I want the biaxial strain in the (001) plane that brings the density of Ni5S8 (C2/m) to 4.372 g/cm³, within 0.010 g/cm³, and I find it through PBE calculations in CP2K 2026.2. The available settings are -2, -1, 0, +1 and +2 %. I cannot run the calculation at any other value.

The first run, at -2 %, gives 4.620 g/cm³. The value so far is too high. Since stretching a crystal usually lowers its density, I moved to -1 %, which gave 4.558 g/cm³.

The straight line through the last two results crosses the target at about +2.0 %. At the nearest setting, +2 %, I get 4.376 g/cm³. That is within the tolerance, so the search stops here.

The table below lists every run described above, in the order I made them.

```
strain (%)  density (g/cm³)
-2                    4.620
-1                    4.558
2                     4.376
```